Exercise: at which thickness of a film with (100) faces does the mean nearest-neighbour distance of Nb2AsP (Pmm2) reach 2.504 Å, within 0.001 Å? Calculations with PET-OMAD-S in UPET answer this. The search is restricted to 5.1, 8.4, 11.8 and 15.2 Å, since no other settings can be run.

The first run, at 5.1 Å, gives 2.494 Å. An end setting was used first and its value is too low. Only one side is left to search, and 11.8 Å comes next, with 2.513 Å. The target lies between the results at 5.1 Å and 11.8 Å, so 8.4 Å, between the two, comes next. It gives 2.504 Å. This matches 2.504 Å within the tolerance, which ends the search.